The question: which of 13 zirconium vacancies has a defect formation energy of 7.43 eV, within 0.20 eV? The defect formation energy is calculated with MACE-MPA-0 in MACE 0.3.16, for one candidate at a time.

The table shows the outward shift of the neighbours for every candidate, taken from earlier calculations.

| candidate | crystal structure | defect | mean outward shift of neighbours (Å) |
|---|---|---|---|
| Zr3Hf4Sn | Pmm2 | Zr vacancy (site 1 of 3), cell of 31 atoms | 0.0 |
| Zr4O | Pm-3m | Zr vacancy (14-fold site), cell of 39 atoms | 0.0 |
| ZrZn3Ni2 | P6/mmm | Zr vacancy, cell of 35 atoms | 0.0 |
| ZrTiNbN3 | Imm2 | Zr vacancy, cell of 29 atoms | 0.0 |
| Zr2CN | P-3m1 | Zr vacancy (next to 6 C), cell of 35 atoms | 0.1 |
| Zr3CN2 | I4/mmm | Zr vacancy (next to 1 C and 5 N), cell of 29 atoms | 0.1 |
| Zr3Ag | Cu3Au type | Zr vacancy (site 2 of 2), cell of 31 atoms | −0.1 |
| Zr2Hf3N5 | R-3m | Zr vacancy, cell of 29 atoms | 0.0 |
| ZrTaNb2N4 | P-6m2 | Zr vacancy, cell of 31 atoms | 0.0 |
| Zr3Sn | Pm-3n | Zr vacancy, cell of 31 atoms | 0.0 |
| ZrHf | WC type | Zr vacancy, cell of 35 atoms | 0.0 |
| Zr4CrN5 | Immm | Zr vacancy (site 1 of 2), cell of 29 atoms | 0.1 |
| BaZr2PbO6 | I4mm | Zr vacancy, cell of 29 atoms | 0.1 |

In zirconium vacancies, outward shift of the neighbours and defect formation energy mostly move together. Those with a larger outward shift of the neighbours tend to have a higher defect formation energy. We choose with this in mind.

Our first choice is the Zr vacancy in Zr3Hf4Sn. The calculation gives 2.66 eV.

The result is below the target. We move to the Zr vacancy in Zr2CN, with a larger outward shift of the neighbours of 0.1 Å. Its result is 7.45 eV.

That is the crystal we wanted. It took two runs.